A target formation energy among crystals that contain aluminium

Using Quantum ESPRESSO and PBE, the formation energy of 10 crystals that contain aluminium is calculated one candidate at a time until a value of −0.59 eV/atom within 0.10 eV/atom is found. Values of mean atomic mass, already known, are tabulated for the candidates below.

| candidate | mean atomic mass (u) |
|---|---|
| AlMo6Ge (Pm-3) | 84 |
| Al3B3PN5 (P3m1) | 18 |
| Al6Ga2P7N (Cm) | 33 |
| AlGa4InN6 (Cm) | 42 |
| Al2Ni7Sn2 (P-6m2) | 64 |
| Al8Sb3As3P2 (P3m1) | 54 |
| YAl3O6 (R3) | 27 |
| Al5Cu2 (P6_3/mmc) | 37 |
| NbAl2Ni (I-4m2) | 51 |
| MgAl2O4 (spinel) | 20 |

For crystals that contain aluminium, earlier results indicate that the formation energy is mostly higher where the mean atomic mass is higher. Candidates are chosen accordingly.

A value of −2.95 eV/atom is calculated for the first candidate, MgAl2O4. A higher mean atomic mass is sought because the last value is too low. The candidate Al2Ni7Sn2 (64 u) is taken and gives −0.25 eV/atom. A straight-line estimate through the last two results gives a mean atomic mass of about 58 u. The nearest remaining candidate, Al8Sb3As3P2 at 54 u, yields −0.35 eV/atom. With the result too high, AlGa4InN6 is calculated next, as its mean atomic mass of 42 u is lower. The value obtained is −0.50 eV/atom. The crystal sought is thereby found, and no further candidates are examined.